## Screening crystals that contain magnesium for a given shear modulus

The task is to find, among 9 crystals that contain magnesium, a crystal whose shear modulus is 22 GPa within 1 GPa. Calculations with PET-OMat-S in UPET 0.3.1 treat one candidate after another. The table lists the volume per atom of every candidate, taken from earlier calculations.

| candidate | structure | volume per atom (Å³) |
|---|---|---|
| MgMnF6 | Fm-3m | 14.1 |
| Mg2Zn2TeSe3 | Fmm2 | 26.8 |
| MgGeN2 | P3m1 | 12.3 |
| MgZnCd2Se4 | I-4 | 27.4 |
| Mg3P2 | P-3m1 | 19.6 |
| MgCd2Se2S | P3m1 | 21.8 |
| Mg2Zn2TeS3 | P3m1 | 24.0 |
| Mg6Te5Se | P31m | 33.1 |
| BaMg2Al2 | Cm | 27.8 |

Among crystals that contain magnesium, a larger volume per atom has mostly gone with a lower shear modulus in earlier results, and the search uses this.

The calculation for Mg2Zn2TeSe3, the first candidate, gives 20 GPa.

Too low. The next candidate should have a smaller volume per atom, so we take Mg2Zn2TeS3 (24.0 Å³). Its result is 22 GPa.

Its value matches the target of 22 GPa within the tolerance, so this is the crystal the search looked for.